The aim is to locate the pressure for which the product of resistivity and mean free path of Ni3Pt (Cu3Au type) comes to 4.764 ×10⁻¹⁶ Ω m² within 0.010 ×10⁻¹⁶ Ω m², using PBE in VASP 6.6.1. The choice is restricted to 0, 2, 4 and 6 GPa, since those are the only settings at which runs can be made.

A first calculation at 6 GPa comes out at 4.725 ×10⁻¹⁶ Ω m². The first run used the setting at the very end of the range, and its result was too low, so the search continued with the settings on the only side left, beginning with 2 GPa. It gave 4.912 ×10⁻¹⁶ Ω m².

With the target bracketed by 2 GPa and 6 GPa, a run at 4 GPa between them comes out at 4.794 ×10⁻¹⁶ Ω m². The target of 4.764 ×10⁻¹⁶ Ω m² lies between the results for 4 GPa and 6 GPa, which are neighbouring settings, but neither result is within the tolerance. The closest is 4 GPa at 4.794 ×10⁻¹⁶ Ω m², and a straight line between the two results would reach the target at about 4.9 GPa.

For reference, here are all the runs described above, in the order I made them:

| pressure (GPa) | resistivity × mean free path (×10⁻¹⁶ Ω m²) |
|---|---|
| 6 | 4.725 |
| 2 | 4.912 |
| 4 | 4.794 |